We look for the biaxial strain in the (100) plane that brings the density of Si3SnO8 (C2/m) to 4.941 g/cm³, within 0.004 g/cm³, using rigid-ion Morse calculations in LAMMPS. Only the settings -0.5, 0, +0.5 and +1 % are available for runs.

The search starts at 0 %, which gives 4.995 g/cm³.

So far the value is too high, and stretching a crystal usually lowers its density. Hence the next run uses +1 %. Result: 4.939 g/cm³. That is within the tolerance. The search stops here, after two runs.